Search over biaxial strain in the (001) plane for a target density in Ba2TiSnO6 (P4/mmm)

The task is to find the biaxial strain in the (001) plane at which the density of Ba2TiSnO6 (P4/mmm) reaches 6.600 g/cm³, within 0.010 g/cm³, using AM05 calculations in VASP 6.6.1. The available settings were limited to -1, 0, +1 and +2 %.

Starting at -1 %, the calculation gives 6.781 g/cm³. With the value too high, the choice of the next setting follows from the fact that stretching a crystal usually lowers its density. It is 0 %, with a result of 6.690 g/cm³.

Drawing a straight line through the last two results puts the target at about +1.0 %. Of the available settings, +1 % is nearest, and it gives 6.600 g/cm³. This is within the tolerance, and the search ends after three runs.